Calculations with PBE+D3(BJ) in GPAW were used to find the biaxial strain in the (100) plane at which the density of VAsCl (Amm2) came to 5.423 g/cm³, to within 0.020 g/cm³. Runs were available for -4.5, -3, -1.5 and 0 %, and only for these.

Starting at 0 %, the calculation returned 5.059 g/cm³. It is known that stretching a crystal usually lowers its density. With the value too low, -1.5 % was chosen next and gave 5.168 g/cm³.

A linear estimate from the last two runs put the target at about -5.0 %. The run was made at -4.5 %, the closest setting available, and gave 5.433 g/cm³. This result, 5.433 g/cm³ at -4.5 %, met the target, and the search stopped after three runs.